At which share of Sb replaced by As does the density of In4Sb3P (Pmm2) come to 5.21 g/cm³, within 0.01 g/cm³? Calculations with PET-OMat-S, run in UPET 0.3.1, are used to settle this. Runs are possible only at the following settings: 0, 33.3, 66.7 and 100 %.

At 0 %, the starting point, the result is 5.26 g/cm³. With the starting setting at the edge of what is available and its result above the target, the search can only proceed in one direction. It moves to 33.3 %, where the calculation returns 5.24 g/cm³. Since the last change helped but fell short, the setting is pushed further to 100 %. The result there is 5.15 g/cm³. Drawing a straight line through the two most recent results puts the target near 56 %, so the next run uses the closest available setting, 66.7 %, and obtains 5.20 g/cm³. The result is within the tolerance, so the workflow accepts it and stops the search.

All of these runs are collected in the following table, in the sequence in which they were carried out.

| share replaced (%) | density (g/cm³) |
|---|---|
| 0 | 5.26 |
| 33.3 | 5.24 |
| 100 | 5.15 |
| 66.7 | 5.20 |